Ni (fcc): the thickness of a film with (111) faces needed for a target mean nearest-neighbour distance

The aim is the thickness of a film with (111) faces at which the mean nearest-neighbour distance of Ni (fcc) comes to 2.438 Å, within 0.001 Å. The runs use PBEsol in VASP 6.6.1. Only the settings 6, 10, 14 and 18 Å can be computed.

Starting at 6 Å, the value is 2.425 Å. Since the first run sat at the edge of the available settings and fell short of the target, the search can move in one direction only. 14 Å comes next and yields 2.435 Å. The step helped but did not reach the target. A run further on, at 18 Å, yields 2.438 Å. This is within the tolerance, so the search ends.